## Selecting among crystals of space group C2/m by band gap

The search looks among 12 crystals of space group C2/m for one with a band gap of 7.208 eV, within 0.200 eV. Candidates are calculated one by one with PBE0@PBE in GPAW. All calculations use crystal structures relaxed previously with PBEsol.

For each candidate, the mean atomic mass is known in advance:

| candidate | mean atomic mass (u) |
|---|---|
| Al5InN6 | 27.8 |
| ZrO2 | 41.1 |
| In2Si2O7 | 36.2 |
| In2Ge2O7 | 44.3 |
| Ba2LaSbO6 | 63.1 |
| Mg3ZnSe4 | 56.8 |
| NbNO | 41.0 |
| NaTlSb2Se4 | 98.3 |
| Li3AlGa2O6 | 23.6 |
| CdSnO3 | 55.8 |
| TaNbO5 | 50.6 |
| K2WO4 | 46.6 |

Earlier results for crystals of space group C2/m show that those with a higher mean atomic mass mostly have a smaller band gap. This trend guided the choice of candidates.

First, CdSnO3 is calculated: 2.921 eV. Too low, so the search moves to a lower mean atomic mass. Li3AlGa2O6, with 23.6 u, gives 7.031 eV. The crystal matches the target of 7.208 eV. The search ends after two runs.